We search for the strain along [1-100] under uniaxial stress at which the density of ZrWC2 (P-6m2) reaches 10.380 g/cm³ within 0.008 g/cm³, using SevenNet-0 calculations in SevenNet. The available settings are limited to -1.2, 0, +1.2 and +2.4 %.

Our starting point is 0 %, with a result of 10.438 g/cm³. The current value is too high. Since stretching a crystal usually lowers its density, the next run uses +2.4 % and gives 10.331 g/cm³. A linear estimate from the last two runs places the target near +1.3 %. We run the closest available setting, +1.2 %, and obtain 10.384 g/cm³. The search therefore ends after three runs, since the result falls within the tolerance.